Using LAMMPS with EAM, we search for the pressure at which the mean nearest-neighbour distance of Ag (R-3m) equals 2.847 Å, allowing 0.003 Å. Runs can be performed at 0, 2, 4 and 8 GPa, but not at any intermediate setting.

Starting at 0 GPa, we obtain 2.879 Å.

Because pressure usually brings the atoms closer together, a value that is too high points toward 4 GPa. That run gives 2.846 Å.

The result falls within the tolerance, and no further runs are needed.